### Search for the biaxial strain in the (001) plane that yields a target minimum direct gap in AlGa5As6 (Cm)

A target minimum direct gap of 1.06 eV for AlGa5As6 (Cm), within 0.01 eV, is approached by varying the biaxial strain in the (001) plane, with each run computed using r2SCAN in GPAW. Runs could be performed at -1, -0.5, 0, +0.5 and +1 % only.

A value of 1.12 eV results from the initial calculation at 0 %. A value above the target is obtained, so a second point is required to establish the trend. At +0.5 %, 1.06 eV results. This result is within the tolerance, so the search was concluded.